### How the share of Al replaced by Sc controls the lattice parameter a of AlN (P4_2/mnm)

We want the share of Al replaced by Sc at which AlN (P4_2/mnm) has a lattice parameter a of 5.4355 Å, give or take 0.0200 Å. To find it we run HSE06 calculations with the unnamed plane-wave code. We're limited here, because the only settings available for a run are 0, 25, 50, 75 and 100 %.

First we try 75 %. That gives 5.6983 Å. Too high, but one run alone doesn't show the direction, so we try 25 % next and get 5.4342 Å. So we have hit the target of 5.4355 Å within the tolerance, and it took two runs in total. Between the runs, an interpolation puts the exact value of 5.4355 Å at about 25.2 %.